We ask at which strain along [001] under uniaxial stress the volume per atom of Ni3PtSi3Ge (Pm) reaches 13.356 Å³, within 0.010 Å³. PBE calculations in SIESTA 5.4.2 answer this. Calculations are available only at -3, -1.5, 0, +1.5 and +3 %.

The search begins at +1.5 %, with a result of 13.534 Å³. The current result is too high. It is known that stretching a crystal usually gives it more volume. The search therefore moves to -1.5 %, which gives 13.411 Å³.

A straight line through the last two runs reaches the target at about -2.8 %. The nearest available setting is -3 %. It gives 13.355 Å³. The result lies within the tolerance. The search ends after three runs.